The aim is to find the biaxial strain in the (100) plane for which ZrHfGe2O8 (P2) has a strain normal to the plane of 1.173 %, with a tolerance of 0.100 %. Each run is a calculation with r2SCAN in GPAW. Results can be looked up for the settings -1, -0.5, +0.5 and +1 %, but not for any intermediate setting.

At −0.5 %, the first run gives 0.585 %. At this point the result is too low. It is known that a crystal that is stretched in a plane usually gets thinner across it. The search therefore continues with −1 %, and the value becomes 1.157 %. This is within the tolerance, so the search stops here.